## Screening of crystals of space group Cm for a target minimum direct gap

This search looked for a crystal among 10 crystals of space group Cm with a minimum direct gap of 2.467 eV, within 0.060 eV. The minimum direct gap was computed one candidate at a time, with r2SCAN in VASP. Before these calculations, all structures had been relaxed with PBE.

For all candidates, the mean atomic mass was already available, as shown in the table.

```
candidate    mean atomic mass (u)
MgCdSn2O6                      47
ScInN2                         47
Al3GaIn2As6                    69
AlGaIn2N4                      48
YSc2AlIn2N6                    43
Mg2TeS                         52
ScGa2InO6                      40
ScSb3Te3Se3                   103
Mg2Cd3Te4Se                    98
Si5Ge6Pb                       65
```

For crystals of space group Cm, earlier results had shown that a higher mean atomic mass mostly went with a smaller minimum direct gap. The next candidate was chosen with this in mind.

1. The first candidate was Mg2Cd3Te4Se, with a calculated minimum direct gap of 1.609 eV.
2. Because the result was too low, the search turned to a lower mean atomic mass. Si5Ge6Pb, with a mean atomic mass of 65 u, gave 0.203 eV.
3. For Si5Ge6Pb, the result went the wrong way, against the rule of thumb. The mean atomic mass was therefore not the whole story, and the search continued. Because the result was too low, the search turned to a lower mean atomic mass. ScGa2InO6, with a mean atomic mass of 40 u, gave 2.470 eV.

The result was within the tolerance, so this crystal was the one looked for.